The task is to find the biaxial strain in the (001) plane at which Fe3CoNi2 (P4/mmm) has a density of 8.17 g/cm³, within 0.01 g/cm³. The runs use MEAM in LAMMPS 22 Jul 2025. Only the following settings are available: -1, 0, +1 and +2 %.

A first calculation at +1 % yields 8.23 g/cm³. So far the result is too high, and stretching a crystal usually lowers its density. This points to +2 % as the next setting. It gives 8.18 g/cm³. The search therefore ends here, after two runs, with a result close enough to 8.17 g/cm³.